To settle which biaxial strain in the (001) plane yields a density of 5.509 g/cm³ for NaLiSn4As4 (P2/m), within 0.010 g/cm³, a series of PET-OMAD-S calculations was run in UPET 0.3.1. Because runs can only be performed at -1.6, -0.8, 0, +0.8 and +1.6 %, the question comes down to choosing among these settings.

Starting at +0.8 %, the calculation returns 5.458 g/cm³. It is known that stretching a crystal usually lowers its density. Since the value found so far is too low, the search shifts accordingly to 0 %, where the result is 5.510 g/cm³. That is within the tolerance, so the search ends there, after two runs.